Runs with PBEsol in GPAW 26.7.0 were carried out on SiGe4Sn (Imm2) to find the biaxial strain in the (001) plane that gives a density of 5.119 g/cm³, within 0.010 g/cm³. Runs are possible at -2, -1, 0, +1 and +2 % and at no other settings.

A first run was made at +1 %, giving 4.937 g/cm³. Because stretching a crystal usually lowers its density, a value that is too low indicates on which side the next setting should lie. The run is therefore made with 0 %. It gives 4.994 g/cm³.

The linear estimate based on the last two runs is about -2.2 %. Since -2 % is the nearest available setting, it was chosen, giving 5.117 g/cm³. This agrees with the target of 5.119 g/cm³ within the tolerance. The search is therefore completed, after three runs.